We search 13 crystals of two elements for a density of 8.3 g/cm³, within 0.4 g/cm³. Each candidate is calculated in turn with PBEsol in the unnamed code.

Each candidate is listed below with its known mean atomic mass.

```
candidate     structure  mean atomic mass (u)
SiS2              I-42d                    31
ZnO           rock salt                    41
Nb3Ga             Pm-3n                    87
Be2C       antifluorite                    10
Cu2Au            I4/mmm                   108
LuAl3        Cu3Au type                    64
TaAl3            I4/mmm                    65
HfN                Cmcm                    96
WGe           rock salt                   128
WSe2       2H-MoS2 type                   114
Si4B              Im-3m                    25
PbO2          CdI2 type                    80
Na3Sb          P6_3/mmc                    48
```

Earlier work on crystals of two elements shows a trend. A higher mean atomic mass mostly comes with a higher density. The next candidate is chosen with this in mind.

1. The search begins with WGe, which gives a density of 12.9 g/cm³.
2. The value exceeds the target. A lower mean atomic mass is called for. PbO2 has 80 u and gives 8.4 g/cm³.

The crystal matches the target within the tolerance. The search ends.